The target is a density of 4.907 g/cm³ for Si6PbC7 (R3m), with a tolerance of 0.006 g/cm³. Runs with PBEsol in VASP are made at different values of the biaxial strain in the (0001) plane until it is met. The accessible settings are limited to -1.5, -1, -0.5 and 0 %.

Starting at -0.5 %, the calculation returns 4.862 g/cm³. Because stretching a crystal usually lowers its density, the search can respond to a value that is too low in a definite way. It continues with -1.5 %. That run gives 4.948 g/cm³.

A straight line through the last two runs reaches the target at about -1.02 %. The nearest available setting is -1 %, which gives 4.904 g/cm³. This meets the target of 4.907 g/cm³ within the tolerance. Three runs were needed in total.